Finding a desired density among crystals of space group Cmm2 that contain oxygen

Target: a density of 7.389 g/cm³, within 0.100 g/cm³. Candidates: 13 crystals of space group Cmm2 that contain oxygen. Method: PBEsol in VASP 6.6.1, one candidate per run.

For each candidate, the known mean atomic mass is given below.

| candidate | mean atomic mass (u) |
|---|---|
| Ir2RuWO8 | 66.4 |
| ZrSiSn2O8 | 40.4 |
| Hf2NbVO8 | 52.4 |
| HfSi2GeO8 | 36.3 |
| TaVRu2O8 | 46.8 |
| WSiGe2O8 | 40.4 |
| Zr2HfNbO8 | 48.5 |
| HfTi2WO8 | 48.8 |
| ZrTi2Pb3O9 | 63.5 |
| Hf2TiSiO8 | 46.7 |
| VIr2RuO8 | 55.4 |
| NbIr2RuO8 | 58.9 |
| Ba2SrTi3O9 | 43.3 |

The choice follows a trend from earlier results for crystals of space group Cmm2 that contain oxygen: where the mean atomic mass is higher, the density is mostly higher.

The first candidate is Ir2RuWO8. Its density comes out at 10.238 g/cm³. Too high, so a crystal with a lower mean atomic mass is tried: Hf2TiSiO8, at 46.7 u, which gives 7.282 g/cm³. A straight line through the last two results puts the target at a mean atomic mass of about 47.4 u. Of the remaining candidates, TaVRu2O8 comes nearest, at 46.8 u. It gives 7.457 g/cm³. The tolerance is met. The search is complete after three runs.